# Determination of the pressure required for a target volume per atom in Ga3InSe3S (P3m1)

For Ga3InSe3S (P3m1), the pressure required to bring the volume per atom to 22.84 Å³, within 0.20 Å³, was established by a series of MACE-MPA-0+D3(BJ) calculations with MACE 0.3.16. No runs are possible at settings other than 0, 1.5, 3, 4.5 and 6 GPa.

The first calculation, performed at 6 GPa, yielded 21.74 Å³.

The value obtained so far was too low. Since pressure lowers the volume per atom, the search moved to 4.5 GPa, which gave 22.28 Å³.

Linear estimation from the last two runs gives approximately 2.9 GPa. The calculation was therefore performed at 3 GPa, the nearest setting available, and gave 22.97 Å³.

With this value, the target is reproduced within the tolerance, and the search was terminated.

For reference, the runs discussed above are tabulated below in the order in which they were made.

| pressure (GPa) | volume per atom (Å³) |
|---|---|
| 6 | 21.74 |
| 4.5 | 22.28 |
| 3 | 22.97 |